## Searching crystals that contain thallium for a chosen Young's modulus

Here the question is which of 10 crystals that contain thallium reaches a Young's modulus of 57.36 GPa, within 3.00 GPa. We answer it by calculating one candidate after another with PET-MAD-S 1.6 in UPET. Previous calculations fix the formation energy of every candidate. The table below gathers these results.

| candidate | structure | formation energy (eV/atom) |
|---|---|---|
| AlGaTlSb3 | P3m1 | -0.12 |
| HfTl2As2S6 | P-3 | -0.78 |
| KTlBr2 | P-3m1 | -1.57 |
| CsTiTlCl6 | P3m1 | -1.89 |
| CsTiTlBr6 | P3m1 | -1.61 |
| CsTiTlF6 | P3m1 | -3.30 |
| LiIn2TlC2 | P-6m2 | 0.31 |
| Lu2ScTl9 | P-3m1 | -0.18 |
| TlPt5Pb | P4/mmm | -0.04 |
| Tl4C3 | R-3m | 1.49 |

For crystals that contain thallium, earlier results link a higher formation energy to a higher Young's modulus in most cases, and the search relies on this link.

For the first candidate, TlPt5Pb, the calculation gives 100.80 GPa.

The value lies above the target, and CsTiTlCl6, with a lower formation energy of -1.89 eV/atom, comes next. The calculation yields 16.12 GPa.

A straight line through the last two results puts the target at a formation energy of about -0.99 eV/atom. Of the candidates left, HfTl2As2S6 comes nearest with -0.78 eV/atom, and it gives 37.92 GPa.

The result falls short of the target. We turn to a crystal with a higher formation energy, AlGaTlSb3 with -0.12 eV/atom, and obtain 56.44 GPa.

This crystal is the one the search looks for, so the search ends.